We looked for the biaxial strain in the (010) plane at which MgPdF4 (Cmmm) has a density of 4.387 g/cm³, to within 0.007 g/cm³, using PBE in VASP. Only the settings -1, 0, +1 and +2 % were available for the runs.

Starting at 0 %, we obtained 4.430 g/cm³. Because stretching a crystal usually lowers its density and the last result was too high, the next setting followed directly: +1 %. Its run gave 4.388 g/cm³. The value was within the tolerance, so we stopped after two runs.